## Tuning the mean nearest-neighbour distance of SrCdF4 (R-3m) through the pressure

Using PBEsol in VASP 6.6.1, we search for the pressure at which the mean nearest-neighbour distance of SrCdF4 (R-3m) equals 2.295 Å to within 0.004 Å. In answering this, we are restricted to the settings at which a run can be made, namely 0, 4, 8 and 12 GPa.

The search opens with a run at 0 GPa, which gives 2.365 Å. We know that pressure usually brings the atoms closer together. With the current value too high, this points us toward 4 GPa, and the run there gives 2.334 Å. A linear estimate from the last two runs places the target near 9.0 GPa. The nearest setting we can use is 8 GPa, and there the calculation gives 2.309 Å. If we draw a straight line through the last two results, it meets the target at roughly 10.2 GPa. We therefore run at 12 GPa, the closest setting available, and obtain 2.287 Å. The search ends without a setting that hits the target. The results for the neighbouring settings 8 GPa and 12 GPa bracket 2.295 Å, but neither lies within the tolerance. Interpolating linearly between them, the target would be reached at about 10.5 GPa, while the closest actual result is that of 12 GPa, 2.287 Å.

The table below collects all of the runs just described, listed in the order in which they were carried out.

| pressure (GPa) | mean nearest-neighbour distance (Å) |
|---|---|
| 0 | 2.365 |
| 4 | 2.334 |
| 8 | 2.309 |
| 12 | 2.287 |